This problem asks for the thickness of a film with (001) faces that brings the electron affinity of SiO2 (P4_32_12) to 3.791 eV, within 0.009 eV. Each run is an r2SCAN calculation in VASP 6.6.1. The structures entering these calculations were taken from an earlier relaxation with LDA. Calculations can be carried out only at the following settings: 5.2, 8.6, 12 and 15.5 Å.

At 8.6 Å, the first calculation yields 3.880 eV.

As the value exceeds the target and one point gives no direction, a second calculation is carried out at 5.2 Å. It yields 3.924 eV.

The result moved away from the target. The next run is therefore made at 15.5 Å, on the other side, and gives 3.745 eV.

The target lies between the results at 8.6 Å and 15.5 Å, so the next run is made at 12 Å, which lies between them. It gives 3.796 eV.

This lies within the tolerance of the target value, and no further runs are needed.